Problem: determine the biaxial strain in the (010) plane that gives CdHgTeSe (Pmm2) a mean nearest-neighbour distance of 2.710 Å ± 0.001 Å. Method: r2SCAN, as run in GPAW 26.7.0. Calculations are available only at the following settings: -4.5, -3, -1.5 and 0 %.

At 0 %, the starting point, the result is 2.722 Å. Result so far: too high. Physical basis for the next step: stretching a crystal usually moves its atoms apart. Next setting: -3 %, giving 2.700 Å. The last two results, joined by a straight line, meet the target at about -1.6 %. At -1.5 %, the available setting closest to this, the result is 2.710 Å. This meets the target of 2.710 Å within the tolerance. The search is complete.